# Crystals of space group I4/mmm: looking for a suitable maximum lasting d-shell moment

Among 11 crystals of space group I4/mmm, the aim was to find one whose maximum lasting d-shell moment is 2.72 μB, give or take 0.10 μB. Each candidate was calculated in turn with PBEsol+DMFT, using w2dynamics 1.1.5 on the bands of Quantum ESPRESSO 7.5. Bear in mind that the structures were relaxed with a different method, r2SCAN, before these runs. The calculations assume a paramagnet at 600 K. For each candidate, the maximum instantaneous d-shell moment is known from earlier work, and I've listed it below.

```
candidate	max. instantaneous moment of a d shell (μB)
MnCo5Pt2	3.760
MoGe2	1.711
Nb2Cu3	1.785
TiMn2Ga5	3.087
In8CoCuPd2	1.405
TaPd2	0.814
Ti2Cu	1.671
CaCo2Ge2	1.392
NbPt2	1.685
InCuPd2	0.656
Cu8Ru	1.493
```

For crystals of space group I4/mmm, previous results suggest that where the maximum instantaneous d-shell moment is larger, the maximum lasting d-shell moment is mostly larger too. I let that guide the search.

The search began with CaCo2Ge2, giving 0.11 μB. Since the result is below the target, I picked MnCo5Pt2, whose maximum instantaneous d-shell moment is larger, at 3.760 μB. It came out at 3.60 μB. Drawing a straight line through the two latest results gives about 3.163 μB for the maximum instantaneous d-shell moment. TiMn2Ga5, at 3.087 μB, is the nearest of the remaining crystals, and its result was 2.72 μB. So this is the crystal in question, and the search ended after three runs.